## Target band gap within crystals that contain aluminium

Calculations with PBEsol in Quantum ESPRESSO 7.5, one candidate at a time, look for a band gap of 3.6 eV within 0.1 eV among 13 crystals that contain aluminium. Known mean nearest-neighbour distances of the candidates, taken from earlier calculations, are listed below.

```
candidate	mean nearest-neighbour distance (Å)
GaAl3As4 (P-43m)	2.4572
Al4GaAs3P2 (I-4m2)	2.4137
AlGa3In2Sb6 (P3m1)	2.6833
Al2GaSb2P (Cm)	2.4652
AlIn3SbP3 (Pmm2)	2.4896
V4Al2CO (P-3m1)	2.1882
CaZrAl2O6 (Imm2)	1.9372
Al5Ni4Cu (P-6m2)	2.4649
Al2B3N5 (C2)	1.6406
Al3InP4 (Pm)	2.3805
Al2InSb3 (I-4m2)	2.6959
BaAl2Si2 (I4/mmm)	2.7190
NbAlO4 (C2/m)	1.8625
```

The search is guided by earlier results for crystals that contain aluminium: where the mean nearest-neighbour distance is larger, the band gap is mostly smaller. The first candidate, AlGa3In2Sb6, gives 0.0 eV. Since the result falls short, the next pick has a smaller mean nearest-neighbour distance: NbAlO4 at 1.8625 Å, yielding 3.6 eV. Match found after two runs: this crystal meets 3.6 eV within tolerance.